Which pressure gives FeCo (CsCl type) the volume per atom we want?

At which pressure does the volume per atom of FeCo (CsCl type) reach 11.51 Å³, to within 0.03 Å³? Calculations with MEAM in LAMMPS can answer that. Here the choice is restricted: a run can be set up at 0, 3, 6 and 12 GPa, but nowhere else.

To begin with, a calculation at 0 GPa yields 11.68 Å³. The result so far is too high, and physics points the way: pressure lowers the volume per atom. Moving accordingly to 6 GPa gives 11.38 Å³. The last two points, joined by a straight line, suggest about 3.4 GPa. Taking the nearest setting, 3 GPa, the result is 11.52 Å³. Close enough: the search is complete.